Here it is shown how the biaxial strain in the (001) plane can be found at which the strain normal to the plane of ZrHfTi2Si8 (Amm2) equals -0.81 % to within 0.20 %. Each run is a calculation with r2SCAN in the unnamed code. The choice of settings is limited, since a run can be set up only at -2, -1, +1 and +2 %.

A value of -1.44 % is found in the first run, which is made at +2 %. A value that is too low has been obtained. As a crystal that is stretched in a plane usually gets thinner across it, the next run is made at -1 %. This run yields 0.81 %. The next setting is found with a straight line through the last two runs, which meets the target at about +1.2 %. At +1 %, the nearest setting available, a value of -0.75 % is obtained. The result is close enough to the target, -0.81 %, and no further runs are needed. In total, three runs were made.

For reference, every run made so far is given below, in order.

```
strain (%)  normal strain (%)
2                       -1.44
-1                       0.81
1                       -0.75
```